At which biaxial strain in the (110) plane does the volume per atom of V2CN (P4/mmm) reach 8.446 Å³, within 0.020 Å³? We answer this with r2SCAN calculations in VASP. The calculations cover only the settings -2.4, -1.6, -0.8 and 0 %.

We start the search at 0 %, which gives 8.778 Å³. So far the value is too high. Given that stretching a crystal usually gives it more volume, the search turns to -0.8 %, where the calculation yields 8.670 Å³. The last two runs, joined by a straight line, point to roughly -2.46 %. We choose -2.4 %, the nearest available setting, and find 8.458 Å³. Here the result reaches the target of 8.446 Å³ within the tolerance, and the search ends.